Which of the 9 films with (110) faces that contain iodine has an electron affinity of 3.0 eV, within 0.1 eV, is found by calculating candidates in turn with PBEsol in VASP.

Earlier calculations give the band gap for each candidate, as listed below.

```
candidate        crystal structure                     film  band gap (eV)
Rb2Tl3I5(110)                    –  15 Å, Rb at the surface          1.764
Li3Cu2I5(110)                    –  10 Å, Cu at the surface          1.532
Cu5I2Cl3(110)                    –    9 Å, I at the surface          0.814
Cs2PtI2Br4(110)                  –    8 Å, I at the surface          0.885
CsTlICl(110)                  P4mm                    6.8 Å          3.251
Rb3I2Br(110)                P4/mmm                    9.1 Å          3.284
Na3Ag2I5(110)                    –  11 Å, Ag at the surface          1.733
Cs3I2Br(110)                P4/mmm                    6.3 Å          3.691
CuI(110)               zinc blende                    8.4 Å          1.690
```

Earlier results for films with (110) faces that contain iodine show that those with a larger band gap mostly have a smaller electron affinity. This guides the choice of the next candidate.

First candidate: CsTlICl(110), with 1.6 eV. The value is below the target. The next candidate, Na3Ag2I5(110), has a smaller band gap of 1.733 eV and yields 4.5 eV. Too high, so a larger band gap is chosen: Rb2Tl3I5(110), at 1.764 eV. Result: 3.0 eV. The tolerance is met, and the search ends with this crystal.